Among 10 crystals of three elements, a crystal with a band gap of 7.527 eV is sought, within a tolerance of 0.100 eV. Each candidate is calculated in turn, with PBEsol in the unnamed plane-wave code.

The candidates and their mean nearest-neighbour distance, as obtained in earlier calculations, are as follows.

```
candidate         mean nearest-neighbour distance (Å)
Ca2SnO4 (P2_1/c)                                2.052
LiAgCl2 (Pmmn)                                  2.568
AlGaBi2 (R3m)                                   2.744
CaNiGe (P4/nmm)                                 2.581
MgNiO3 (R-3)                                    1.887
InAg2Ge (P4/mmm)                                2.972
HfVB2 (Pmn2_1)                                  2.070
RbBF4 (Cmcm)                                    1.645
MgCdO2 (P3m1)                                   2.026
ZnCd5Te6 (P31m)                                 2.734
```

In earlier work on crystals of three elements, crystals with a larger mean nearest-neighbour distance have mostly shown a smaller band gap. The next candidate is chosen with this in mind.

1. The first calculation, for MgCdO2, yielded 0.772 eV.
2. The value lies below the target. The next calculation was for RbBF4, which has a smaller mean nearest-neighbour distance (1.645 Å), and the result was 7.590 eV.

The result matches the target of 7.527 eV, so this is the crystal that was looked for. The search took two runs.